# The Young's modulus of crystals of space group P-4m2 that contain phosphorus and the search for a wanted value

Which of 12 crystals of space group P-4m2 that contain phosphorus has a Young's modulus of 96 GPa, within 3 GPa? To answer this, PET-OMat-S calculations are run in UPET on one candidate after another. For each candidate, the formation energy is already known from earlier calculations. These values are listed below.

```
candidate,formation energy (eV/atom)
Ga2SbP,-0.212
GaAlP2,-0.525
In2SbP,-0.126
InB3P4,-0.129
In3AsP2,-0.227
In2AsP,-0.226
AlInP2,-0.420
Al3AsP2,-0.574
Ni2PBr,-0.106
Co2PCl,-0.052
Ni2PCl,-0.283
In6Sb5P,-0.110
```

Earlier results suggest a useful rule for crystals of space group P-4m2 that contain phosphorus: where the formation energy is higher, the Young's modulus is mostly lower. The search followed this rule in choosing candidates.

1. The first calculation is made for Co2PCl and gives 76 GPa.
2. This is too low, so a crystal with a lower formation energy is tried next: In2SbP, whose formation energy is -0.126 eV/atom. It gives 61 GPa.
3. Against the rule of thumb, In2SbP lies further from the target than the previous candidate. Evidently the formation energy is not all that counts, and further candidates are considered. With the result too low, Ni2PCl is chosen next for its lower formation energy of -0.283 eV/atom. It gives 62 GPa.
4. Since the result lies below the target, the next candidate should have a lower formation energy. This is AlInP2, with -0.420 eV/atom, and its calculation gives 96 GPa.

This crystal is therefore the one that was sought, found after four runs.